### C (R-3m): biaxial strain in the (0001) plane required for a target in-plane stress

Calculations with rev-vdW-DF2 in Quantum ESPRESSO 7.5 determine at which biaxial strain in the (0001) plane the in-plane stress of C (R-3m) reaches −12.6 GPa within 2.0 GPa. Runs exist for -2, -1, +1 and +2 % and for no other setting.

Starting at +1 %, the result is 11.6 GPa.

As more stretching needs more tensile stress and the result so far is too high, the search moves to −1 %, giving −12.8 GPa. This lies within tolerance, so the search stops after two runs.